This record follows a search for the biaxial strain in the (100) plane that brings the volume per atom of Cu2As2O7 (C2) to 13.330 Å³, within 0.030 Å³. All runs used SevenNet-l3i5 in SevenNet. Results can be looked up for the settings -2, -1, 0, +1 and +2 %, but not for any intermediate setting.

A first calculation at 0 % yields 13.180 Å³. At this point the result is too low. It is known that stretching a crystal usually gives it more volume. The search therefore continues with +1 %, and the value becomes 13.347 Å³. With this result the target of 13.330 Å³ is met, and the search ends.